Locating the thickness of a film with (10-10) faces that yields a desired mean nearest-neighbour distance for TaN (NiAs type)

This section locates the thickness of a film with (10-10) faces at which the calculated mean nearest-neighbour distance of TaN (NiAs type) equals 2.1820 Å, within 0.0030 Å. All runs use SevenNet-0 in SevenNet 0.13.0. Runs can be carried out only at 5, 7.5, 10 and 12.5 Å, with no intermediate settings.

The first run, at 7.5 Å, gives 2.1659 Å. The value is too low. To learn which way to move, a second run at 5 Å is made, giving 2.1248 Å.

Since the value moved away from the target, the search turns to 12.5 Å, which returns 2.1925 Å. Between 7.5 Å and 12.5 Å the result crosses the target, so the run at 10 Å follows, giving 2.1809 Å. The result is close enough to the target of 2.1820 Å, so no further runs are needed.